Finding the share of P replaced by As that gives Al2Ga2P3N (Pm) the wanted formation energy

Here's the question: at which share of P replaced by As does the formation energy of Al2Ga2P3N (Pm) reach −0.4082 eV/atom, to within 0.0070 eV/atom? We answer it with PBE calculations in VASP. The runs available to us cover 0, 33.3, 66.7 and 100 %, and nothing in between.

Our first run is at 33.3 %, and it returns −0.3469 eV/atom.
That's too high, and from one run we can't tell which way to move, so the next run is at 66.7 %. It gives −0.3147 eV/atom.
Wrong direction. The next run is on the other side, at 0 %, which gives −0.4076 eV/atom.
So we are within the tolerance of the target and can stop here.